In this part we want to find the biaxial strain in the (0001) plane at which the density of Ti3VAl2C2 (P3m1) reaches 4.298 g/cm³, within 0.009 g/cm³. To answer this we ran calculations with MACE-MPA-0 in MACE. Our choice was restricted to the settings we could actually run, which were -1, 0, +1 and +2 %.

The first run, at 0 %, gives 4.240 g/cm³. So far the value is too low. We know that stretching a crystal usually lowers its density, so the next step was −1 %, which gave 4.303 g/cm³. That is within the tolerance, so the search stops here.